Our task is to locate the biaxial strain in the (10-10) plane that brings the mean nearest-neighbour distance of ZnO (wurtzite) to 1.9632 Å, within 0.0009 Å, by means of PBEsol calculations in the unnamed code. Calculations are available only at the following settings: -3, -2, -1 and 0 %.

At -2 %, the initial run gives 1.9571 Å. We know from physics that stretching a crystal usually moves its atoms apart. With the present value too low, the appropriate next setting is 0 %, and the calculation there gives 1.9688 Å. Drawing a straight line through the two most recent points, we expect the target at roughly -1.0 %. The closest setting we can use is -1 %. It gives 1.9630 Å. The result therefore meets the target within the tolerance. In total, three runs were needed.